### Surface energy among films with (10-10) faces

The target is a surface energy of 1.93 J/m², within 0.08 J/m². The candidates are 13 films with (10-10) faces. They are calculated one after the other with PET-OMAD-S in UPET. The table lists the mean nearest-neighbour distance of each candidate from earlier calculations.

| candidate | crystal structure | film | mean nearest-neighbour distance (Å) |
|---|---|---|---|
| BP(10-10) | wurtzite | 5.5 Å | 1.87 |
| Na2MgSn(10-10) | P6_3/mmc | 4.3 Å | 2.86 |
| Hf2S(10-10) | P6_3/mmc | 8.7 Å | 2.54 |
| PtSb(10-10) | NiAs type | 11.0 Å | 2.72 |
| W2Mo(10-10) | CdI2 type | 7.7 Å | 2.58 |
| CuPtSn2(10-10) | P-3m1 | 14.2 Å | 2.62 |
| LiMg2(10-10) | P-3m1 | 10.9 Å | 3.04 |
| Mg5In(10-10) | P-62m | 19.2 Å | 3.12 |
| TaMo3N4(10-10) | P-3m1 | 7.4 Å | 2.11 |
| Li2MgZnAg4(10-10) | R-3m | 6.6 Å | 2.63 |
| V2N3(10-10) | P-3m1 | 9.6 Å | 1.70 |
| CdSe(10-10) | wurtzite | 18.6 Å | 2.60 |
| CsRbCl2(10-10) | P-3m1 | 12.0 Å | 3.23 |

For films with (10-10) faces, mean nearest-neighbour distance and surface energy mostly move in opposite directions in earlier results. A larger mean nearest-neighbour distance thus points to a lower surface energy. This rule is limited to films with (10-10) faces.

1. PtSb(10-10) is calculated first and gives 0.67 J/m².
2. Too low. Next comes TaMo3N4(10-10), whose mean nearest-neighbour distance is smaller at 2.11 Å. Its result is 1.96 J/m².

This crystal meets the target. No further candidates are needed.